## The pressure at which SrRuO3 (cubic perovskite) reaches a given change in volume per atom

For SrRuO3 (cubic perovskite), which pressure gives a change in volume per atom of −2.82 %, within 0.20 %? Each run is a MACE-MPA-0 calculation in MACE. Only the following settings are available: 2.5, 5, 7.5 and 10 GPa.

The first run is at 10 GPa. It gives −5.05 %.

The first run used a setting at one end of the range. Its result was too low. Only settings on one side remain. The next run uses 7.5 GPa and gives −3.92 %.

The last two runs define a straight line. It hits the target near 5.1 GPa. The run at 5 GPa, the nearest setting, gives −2.71 %.

The result is close enough to the target −2.82 %. No further run is needed.